The question for this entry: which of 11 crystals of space group P-3m1 has an elastic constant C44 of 174 GPa, within 6 GPa? We calculate the elastic constant C44 with PET-MAD-S 1.6 in UPET, one candidate at a time. The table below lists the mean nearest-neighbour distance of each candidate, taken from earlier calculations.

```
candidate    mean nearest-neighbour distance (Å)
Li2LaYCu4P4                                 2.49
BaCaGa4P4                                   2.56
InAg2Au                                     2.89
Hf2MoN3                                     2.21
NaLiNb2O4                                   2.16
BaCa2F6                                     2.36
Zr3CN2                                      2.30
Cs2TiWI6                                    3.04
WMo2N3                                      2.17
Nb3CN2                                      2.20
CdPb2Se3                                    2.97
```

Earlier results tell us that for crystals of space group P-3m1, the elastic constant C44 is mostly lower when the mean nearest-neighbour distance is larger. That guides the choice here. The first candidate is BaCa2F6. Its elastic constant C44 comes out as 37 GPa. Too low. The next candidate is WMo2N3, with a smaller mean nearest-neighbour distance of 2.17 Å, and it gives 238 GPa. A straight line through the last two results puts the target at a mean nearest-neighbour distance of about 2.23 Å. Of the candidates left, Hf2MoN3 comes nearest (2.21 Å), and it gives 174 GPa. This is within the tolerance, so the search ends with this crystal after three runs.